The strain along [100] under uniaxial stress at which the density of SiGe2Pb (Pmm2) reaches 5.802 g/cm³, within 0.006 g/cm³, was sought by calculations at the PBE level with Quantum ESPRESSO 7.5. For this search, computations are limited to the settings 0, +1.5, +3 and +4.5 %.

A first calculation was made at +3 %, yielding 5.722 g/cm³. A value that is too low has been obtained up to this point. Since stretching a crystal usually lowers its density, the setting 0 % is selected next, and the result is 5.806 g/cm³. The target of 5.802 g/cm³ is thus met within the tolerance, and the search is ended after two runs. The setting at which exactly 5.802 g/cm³ would be obtained is estimated by interpolation at about +0.14 %.